### Strain along [110] under uniaxial stress and the uniaxial stress of ScN (rock salt)

At which strain along [110] under uniaxial stress does the uniaxial stress of ScN (rock salt) come to 4.54 GPa, within 1.00 GPa? I used PBEsol calculations in VASP to find out. The answer has to come from runs at -2.4, -1.2, +1.2 and +2.4 %, as I cannot run at any other setting.

My first run was at +2.4 %, and the result is 8.98 GPa. The current value is too high. From physics, more stretching needs more tensile stress. The next setting is therefore +1.2 %, and there the value is 4.63 GPa. I accepted this value, since it lies within the tolerance, and made no further runs.